The goal: among 12 crystals of space group R3m, find an elastic constant C11 of 40.88 GPa. Within 3.00 GPa is fine. The elastic constant C11 comes from MACE-MPA-0+D3(BJ), run in MACE 0.3.16, candidate by candidate.

First, the mean nearest-neighbour distance of each candidate. These come from earlier calculations.

| candidate | mean nearest-neighbour distance (Å) |
|---|---|
| Al2TeSe | 2.5356 |
| Al4SbAsP2 | 2.4021 |
| Ga3B2SbAs4 | 2.2645 |
| SbAsTeSe2 | 2.7857 |
| In2Tl2CdAs4Se | 2.6572 |
| CdHgSeS | 2.5920 |
| SiPbAsP | 2.3815 |
| AgBiAsI | 2.8872 |
| KNbS3 | 2.5145 |
| Hg4Te3Se | 2.7798 |
| Mg2PbI6 | 3.0274 |
| Y2ScInN4 | 2.3500 |

We look at earlier results for crystals of space group R3m. Those with a larger mean nearest-neighbour distance mostly show a lower elastic constant C11. So we choose with that in mind.

The first run is Al2TeSe, and it gives 69.09 GPa.

Too high. So next we want a larger mean nearest-neighbour distance. That's In2Tl2CdAs4Se, at 2.6572 Å. It gives 76.82 GPa.

The result for In2Tl2CdAs4Se moved away from the target. That goes against the rule of thumb. So the mean nearest-neighbour distance isn't all that counts. We keep going. Since the result is above the target, a crystal with a larger mean nearest-neighbour distance is chosen next. This is Hg4Te3Se, whose mean nearest-neighbour distance is 2.7798 Å, and it gives 62.63 GPa.

A linear estimate from the last two results says: mean nearest-neighbour distance near 2.9677 Å. The nearest candidate left is Mg2PbI6, with 3.0274 Å. Result: 39.29 GPa.

This crystal fits. The search ends here.